For W3Se2S4 (single layer), the biaxial strain in its plane is sought at which the mean nearest-neighbour distance equals 2.443 Å within 0.001 Å. All runs use r2SCAN in GPAW. The data cover the settings -1.2, 0, +1.2 and +2.4 % and no others.

Starting at 0 % yields 2.434 Å.

At this point the value is too low. From physics, stretching a crystal usually moves its atoms apart, so +1.2 % comes next, with a result of 2.443 Å. That result meets the target of 2.443 Å within the tolerance, so no further runs are needed.